Task: find the biaxial strain in the (0001) plane at which the mean nearest-neighbour distance of TiAsCl (P3m1) reaches 2.504 Å, within 0.001 Å. Each trial is a PBE+D3(BJ) calculation in VASP 6.6.1. Keep in mind that calculations are possible at -1, -0.5, 0, +0.5 and +1 % only.

The search begins at 0 %, which gives 2.500 Å. So far the result is too low, and it is known that stretching a crystal usually moves its atoms apart. The search therefore continues with +1 % and obtains 2.507 Å. Next, a linear estimate from the last two runs gives about +0.57 %, so the run is made at +0.5 %. It gives 2.504 Å. This result lies within the tolerance, and the search ends here.